At which biaxial strain in the (001) plane does the strain normal to the plane of ZrHfO4 (Pmmn) attain -0.577 %, within a tolerance of 0.070 %? This question is addressed by PBE calculations in VASP. The set of settings at which runs were possible comprises -1.6, -0.8, +0.8 and +1.6 % and no others.

The search starts at -1.6 % and returns 0.749 %. The value obtained so far is too high. Since a crystal that is stretched in a plane usually gets thinner across it, the next run used -0.8 %, which gave 0.354 %.

From a linear estimate through the last two points, the target is expected near +1.09 %. We therefore run at +0.8 %, the closest available setting, and obtain -0.315 %. A linear estimate from the last two runs gives about +1.43 %. The nearest setting that can be used is +1.6 %, yielding -0.597 %. With this result inside the tolerance, the search is complete after four runs in total.

A summary of all runs, arranged in the order in which they were made, is provided below.

| strain (%) | normal strain (%) |
|---|---|
| -1.6 | 0.749 |
| -0.8 | 0.354 |
| 0.8 | -0.315 |
| 1.6 | -0.597 |